Searching films that contain selenium for a given electron affinity

Among 8 films that contain selenium, one is wanted with an electron affinity of 4.0 eV, give or take 0.1 eV. The electron affinity comes from PBEsol calculations in VASP, run for one candidate at a time. Earlier calculations already give the band gap for every candidate, as listed here.

```json
[
  {"candidate": "GaCuTeSe(010)", "crystal structure": "Cc", "film": "12.3 Å", "band gap (eV)": 0.89},
  {"candidate": "LaBiSe2O(100)", "crystal structure": "P4/nmm", "film": "4.1 Å", "band gap (eV)": 1.05},
  {"candidate": "La2SeO2(11-20)", "crystal structure": "P-3m1", "film": "8.1 Å", "band gap (eV)": 2.16},
  {"candidate": "Sc2TeSe2(100)", "crystal structure": "I-4m2", "film": "8.2 Å", "band gap (eV)": 0.30},
  {"candidate": "Zn4CdSe4S(100)", "crystal structure": "Imm2", "film": "8.0 Å", "band gap (eV)": 1.85},
  {"candidate": "Te5Se(100)", "crystal structure": "C2", "film": "11.8 Å", "band gap (eV)": 0.57},
  {"candidate": "MgBeSe2(11-20)", "crystal structure": "P3m1", "film": "11.6 Å", "band gap (eV)": 2.86},
  {"candidate": "Rb2Se3(110)", "crystal structure": "Cmc2_1", "film": "6.2 Å", "band gap (eV)": 1.34}
]
```

For films that contain selenium, earlier results point to a simple pattern: the band gap and the electron affinity tend to move in opposite directions. A larger band gap mostly means a smaller electron affinity, and the choice follows from that. The first candidate is Te5Se(100), and its electron affinity comes out as 4.5 eV. To bring the value down, a crystal with a larger band gap is needed. LaBiSe2O(100), with a band gap of 1.05 eV, gives 4.3 eV. The last two results, joined by a straight line, suggest a band gap of about 1.77 eV. Next is therefore Zn4CdSe4S(100), at 1.85 eV, the nearest remaining candidate, giving 3.9 eV. Zn4CdSe4S(100) meets the target with 3.9 eV, after three runs in all.